# The biaxial strain in the (001) plane at which ZnCu2GeSe4 (I-42m) reaches the target density

The aim is to find the biaxial strain in the (001) plane at which ZnCu2GeSe4 (I-42m) has a density of 5.772 g/cm³, to within 0.006 g/cm³. Each run uses LDA in GPAW. Results can be obtained at 0, +1, +2 and +3 %, but not at intermediate settings.

Run one is made at 0 % and gives 5.812 g/cm³. The value so far is too high. Since stretching a crystal usually lowers its density, the next setting is +2 %. It gives 5.734 g/cm³.

A linear estimate from the last two results puts the target near +1.0 %. The closest setting available, +1 %, gives 5.771 g/cm³. This is within the tolerance, and the search ends.